At which biaxial strain in the (0001) plane does the band gap of Sc2AlIn2N5 (R3m) reach 0.840 eV, within 0.007 eV? Calculations with PBEsol in VASP 6.6.1 answer this question. For this search, the permitted settings are -0.8, 0, +0.8 and +1.6 % and no others.

With the first setting, 0 %, the value is 0.920 eV. Too high so far. A single run cannot show the direction, so the next run is at -0.8 %, which gives 0.845 eV. With this, the search is complete after two runs.